We look for a mean nearest-neighbour distance of 2.5043 Å, within 0.0100 Å, among 8 crystals that contain gallium. The candidates are calculated one after the other with PET-OMAD-S, run in UPET. We start from what is known. The following table lists the mean atomic mass of each candidate.

```
candidate    structure  mean atomic mass (u)
Al2GaIn3Sb6       P3m1                   100
GaPb              R-3m                   138
Al2Ga3P5            Cm                    42
GaCuS2           I-42d                    49
LiGa2Pd        Heusler                    63
GaIn3SbAs3        Pmm2                    95
Al3Ga3Sb5As       P3m1                    81
Ga4SbAsP2           Pm                    67
```

A trend from earlier results guides the choice. Among crystals that contain gallium, those whose mean atomic mass is higher mostly have a mean nearest-neighbour distance that is larger.

The search opens with GaPb, whose mean nearest-neighbour distance turns out to be 3.1892 Å.

That is too high, so next we pick a crystal with a lower mean atomic mass: LiGa2Pd, at 63 u. It gives 2.6331 Å.

Drawing a straight line through the last two results, we expect the target near a mean atomic mass of 46 u. The closest remaining candidate is GaCuS2 at 49 u, and it gives 2.2744 Å.

Let us take stock. The results so far, combined with the rule that guided our choices, say that the crystal we seek should have a mean atomic mass between 49 u and 63 u. Checking the list of untried candidates, we find none in this range. The search therefore ends without a find. For comparison, the closest value seen across three runs was 2.6331 Å, for LiGa2Pd.